Which of 14 crystals of three elements has a density of 6.930 g/cm³, within 0.300 g/cm³? This was determined by calculating the density of one candidate at a time in VASP with PBEsol.

For each candidate, the mean atomic mass is already available:

```
candidate  structure  mean atomic mass (u)
Al3NiPt4        P3m1                 115.0
CuInS2          Ama2                  60.6
Co4PtGe        P-6m2                  83.9
Al3NiCu3          Cm                  47.2
MgCd3Se4        Cmmm                  84.7
Al3Co2Rh      P4/mmm                  50.3
Ni4Si3Ge      Pmc2_1                  49.0
In2B3N5          R3m                  33.2
Al5BAs6         P3m1                  49.6
GeTeS4          Cmmm                  54.7
PtSnSb        Pmn2_1                 145.2
TiAlN2        P4/nmm                  25.7
NaLi2Ga2      I4/mmm                  35.3
AlNi2W       Heusler                  82.1
```

For crystals of three elements, earlier results show that a higher mean atomic mass mostly goes with a higher density. This was used to guide the choice. PtSnSb was calculated first and gives 10.435 g/cm³. Too high a value is obtained, so the search moves to a lower mean atomic mass. Al3NiPt4, at 115.0 u, gives 13.416 g/cm³. The rule of thumb fails for Al3NiPt4, whose result is further from the target. This shows that mean atomic mass is not the whole story, and the search continues. As the result is above the target, Ni4Si3Ge was chosen next for its lower mean atomic mass (49.0 u). This gives 6.695 g/cm³. This crystal is thus the one that was sought, found after three runs.